Search for a target density among crystals of space group C2/m that contain carbon

Calculations with LDA in SIESTA determine the density of 10 crystals of space group C2/m that contain carbon, one at a time, until one comes to 5.404 g/cm³, within 0.400 g/cm³.

The candidates and their known mean atomic masses are:

| candidate | mean atomic mass (u) |
|---|---|
| Hf2TaWC4 | 96 |
| ZrTa2C3 | 82 |
| Ta6WC7 | 97 |
| MgZn2C3N6 | 23 |
| Hf2VWC4 | 80 |
| ZrTaC2 | 74 |
| Ge7C | 65 |
| Ta3NbC4 | 85 |
| Hf2NbWC4 | 85 |
| Hf3CN2 | 96 |

For crystals of space group C2/m that contain carbon, earlier results link the mean atomic mass to the density: where the mean atomic mass is higher, the density is mostly higher. The choice of candidates follows this. ZrTaC2 comes first and gives a density of 10.628 g/cm³. The target lies below this value, so MgZn2C3N6, at a lower mean atomic mass of 23 u, is calculated next: 3.704 g/cm³. The result falls short of the target. Ge7C, whose mean atomic mass is higher at 65 u, follows and gives 5.508 g/cm³. This is the crystal that was looked for, and the search ends.